Among 16 crystals that contain zirconium, one with a band gap of 0.817 eV, within 0.200 eV, is sought. The band gap is obtained with PBEsol in Quantum ESPRESSO 7.5, one candidate per run. The crystal structures were relaxed with PBE before these calculations. The candidates and their known mean atomic mass are as follows.

```
candidate           mean atomic mass (u)
ZrHfN2 (P-6m2)                      74.4
Zr4C3N (Pm-3m)                      51.9
ZrHf3N4 (Cmmm)                      85.3
ZrTiC2 (R-3m)                       40.8
Zr2NbNiSi4 (Pm)                     55.8
Zr3HfO8 (P1)                        48.3
Zr3HfS8 (Pmm2)                      59.1
ZrTiSi2O8 (P1)                      26.9
Zr3TiO8 (Amm2)                      37.5
BaSrZrTiO6 (Pmm2)                   46.0
Zr2Hf2C3N (R3m)                     73.7
Sr2ZrHfO6 (P4/mmm)                  54.1
ZrSi2SnO8 (P1)                      32.8
ZrTiN (Pmn2_1)                      51.0
Zr2SiGeO8 (I-4)                     34.3
MgZrAl2O6 (R32)                     26.5
```

The candidates are crystals that contain zirconium. For such crystals that contain zirconium, earlier results link a higher mean atomic mass with a smaller band gap in most cases. The choice relies on this link.

The first calculation, for Zr3HfO8, yields a band gap of 3.629 eV.

Since the value is above the target, a crystal with a higher mean atomic mass is chosen next. This is ZrHfN2 (74.4 u), which gives 0.000 eV.

On a linear estimate, the target corresponds to a mean atomic mass of about 68.5 u. Among the candidates not yet tried, Zr2Hf2C3N is closest with 73.7 u. Its result is 0.000 eV.

Below target. Next is Zr3HfS8, chosen for its lower mean atomic mass (59.1 u), with the result 0.799 eV.

This crystal meets the target, which ends the search.